Matching a wanted volume per atom across crystals that contain aluminium

Goal: a volume per atom of 30.647 Å³, within 0.800 Å³, among 16 crystals that contain aluminium. Candidates are calculated singly with PBE in VASP.

Each candidate comes with its mean atomic mass, which is already known:

```
candidate           mean atomic mass (u)
Al6InSb7 (R3m)                      80.6
Al8Cu3Rh (C2)                       42.5
Be4AlCu (F-43m)                     21.1
AlGa4As5 (I-4)                      68.0
EuAl2Si2 (P-3m1)                    52.4
NdMn2AlSn (P4/nmm)                  80.0
Al4GeC2 (R3m)                       29.2
Y2ScAl3N6 (C2/m)                    32.3
AlGa5SbAs5 (Pm)                     72.7
LiAlSn2O6 (Pmm2)                    36.7
AlGa4InN6 (Cm)                      42.1
LuScAlGaO6 (R3)                     41.3
AlGaIn2P4 (P3m1)                    56.3
Al2GaIn2Sb5 (R3m)                   96.2
Al2GaBP4 (P3m1)                     32.3
Al4Co3Ni (R3)                       42.9
```

Among crystals that contain aluminium, a higher mean atomic mass mostly goes with a larger volume per atom, as earlier results show. The search uses this to pick candidates. The first candidate is Al8Cu3Rh, with a volume per atom of 15.126 Å³. Below the target: the next choice is Al2GaIn2Sb5, with a higher mean atomic mass of 96.2 u, giving 32.636 Å³. Too high, so we move to a lower mean atomic mass. For Al6InSb7, with 80.6 u, the result is 31.084 Å³. This is the crystal sought. It was found after three runs.